The aim was a lattice parameter a of 3.793 Å for BaFe2P2 (I4/mmm), to within 0.005 Å, by adjusting the pressure. The calculations used PET-OMat-S in UPET. The available settings are limited to 0, 2.5, 5 and 10 GPa, so the answer has to be taken from among these.

At 0 GPa, the calculation gives 3.827 Å. Because pressure usually shortens the lattice parameters, and the current value is too high, the appropriate next step is 2.5 GPa. The run there gives 3.795 Å. This meets the target within the tolerance. The search is complete after two runs.